### Finding a target minimum direct gap among crystals of two elements

Among 10 crystals of two elements, one with a minimum direct gap of 6.4 eV, within 0.2 eV, is sought. Calculations use r2SCAN+D4 in VASP, for one candidate at a time. The following table lists the volume per atom of the candidates. All values come from earlier calculations.

```
candidate            volume per atom (Å³)
MgCl2 (CdI2 type)                    22.2
CdSe (wurtzite)                      28.6
Sb2O3 (Fd-3m)                        17.0
CdS (zinc blende)                    25.2
K2Se (antifluorite)                  37.4
LiCl (I4/mmm)                        19.9
NaF (rock salt)                      11.9
AlP (wurtzite)                       20.3
TeBr2 (rutile)                       42.8
InP (zinc blende)                    25.5
```

Earlier results for crystals of two elements show that those with a larger volume per atom mostly have a smaller minimum direct gap. This guides the choice of candidate.

For TeBr2, the first candidate, the minimum direct gap is 1.0 eV. The result is too low. We turn to a smaller volume per atom and choose MgCl2 (22.2 Å³). It yields 6.5 eV. This meets the target of 6.4 eV, so the search ends here.